The question was what share of In replaced by Al brings the band gap of MgIn4CdS8 (F-43m) to 1.87 eV, give or take 0.01 eV. I searched for the answer with PBE in VASP. Any run I do has to be at one of 0, 25, 50, 75 and 100 %, as no other settings are possible.

I began with 25 %, which gave 1.58 eV. The value was below the target. Since a single run doesn't show the direction, I made a second one at 50 %, which gave 1.85 eV.

Still not far enough, so I pushed on to 75 %, which gave 1.87 eV. This is close enough to 1.87 eV, and the search ended with that run.